**The ionisation energy of films that contain gallium: picking a crystal that meets a target**

Here is a search problem. Which of these 13 films that contain gallium has an ionisation energy of 6.3 eV to within 0.1 eV? We answer it with SIESTA at the PBE level, one candidate after another. A relaxation with PBEsol provided the crystal structures for these calculations. We start from the band gap of the candidates, which earlier calculations provide:

| candidate | crystal structure | film | band gap (eV) |
|---|---|---|---|
| AlGaSbP(11-20) | R3m | 6.1 Å | 0.000 |
| ScAl2Ga3N6(10-10) | P31m | 4.8 Å | 1.783 |
| Al2Ga4SbAsP4(11-20) | – | 8 Å, As at the surface | 1.003 |
| Ga3As2P(11-20) | P3m1 | 7.9 Å | 1.099 |
| Sc3Ga2N5(110) | I4/mmm | 6.6 Å | 0.835 |
| GaInS2(100) | Pmn2_1 | 3.8 Å | 1.182 |
| GaSb(11-20) | wurtzite | 10.8 Å | 0.948 |
| Al3GaO6(0001) | – | 9 Å, Ga at the surface | 4.072 |
| Ga4InAs2P3(11-20) | R3m | 4.0 Å | 1.779 |
| Ga2O3(0001) | R-3c | 4.5 Å | 2.500 |
| GaIn4P5(100) | Imm2 | 8.2 Å | 1.328 |
| GaIn2Sb3(11-20) | P3m1 | 6.8 Å | 0.152 |
| GaInAs2(010) | Cm | 10.4 Å | 0.900 |

For films that contain gallium, earlier results show the band gap and the ionisation energy mostly rising together, so a larger band gap suggests a higher ionisation energy. That guides our choice.

Starting with Ga4InAs2P3(11-20), we get 5.3 eV. Since the result is too low, Ga2O3(0001) comes next. Its band gap of 2.500 eV is larger. The calculation gives 6.1 eV. This is too low, so a crystal with a larger band gap is chosen next: Al3GaO6(0001), with a band gap of 4.072 eV. It gives 6.3 eV. This is within the tolerance. The answer is Al3GaO6(0001), with 6.3 eV, found after three runs.